Among 15 crystals of space group Amm2 that contain copper, we look for a Young's modulus of 222.06 GPa with a tolerance of 5.00 GPa. The Young's modulus of each candidate is calculated with MACE-MPA-0 in MACE, one at a time. From earlier calculations, the volume per atom of every candidate is already known:

```
candidate	volume per atom (Å³)
Mn3CuAu2Sn2	16.90
Ni5CuSb2	13.18
Mg2ZnCuO4	12.74
Li4Cu4As3P	15.41
Co9Cu	10.97
Al3NiCuPt	13.58
BaSrCu2O4	15.96
InCuSe2	25.43
Mn2Cu4PtSnS8	19.55
CoCu	11.43
Ni3Cu3Sn2	13.63
BaSrCu2Ge6	21.43
Ni2Cu3Ag	12.62
In2Ni2CuAg	17.95
Cu6BiSbTe8	29.16
```

To decide which candidate to try, we use what is known about crystals of space group Amm2 that contain copper. Earlier results show that those with a larger volume per atom mostly have a lower Young's modulus. The first candidate is Mg2ZnCuO4. Its Young's modulus comes out as 75.38 GPa. The result is below the target. The next choice is a crystal with a smaller volume per atom: CoCu, at 11.43 Å³. It gives 164.08 GPa. To raise the result, we choose a smaller volume per atom. The candidate Co9Cu (10.97 Å³) gives 220.99 GPa. The result lies within the tolerance around the target, which makes this crystal the answer to the search.